Here is how I found the share of S replaced by Se at which Cd2TeS (P3m1) has a volume per atom of 31.1 Å³, to within 0.1 Å³. All runs were done with PBEsol in the unnamed plane-wave code. Runs are possible only at 0, 33.3, 66.7 and 100 %, so that is the set of settings to choose from.

I started at 66.7 % and got 30.4 Å³. The value was too low. A single run says nothing about the direction, so the second run went to 33.3 %, where the result was 29.8 Å³. That step went the wrong way, so I tried 100 %, on the other side, which gave 31.1 Å³. Since this lies within the tolerance, the search was complete after three runs.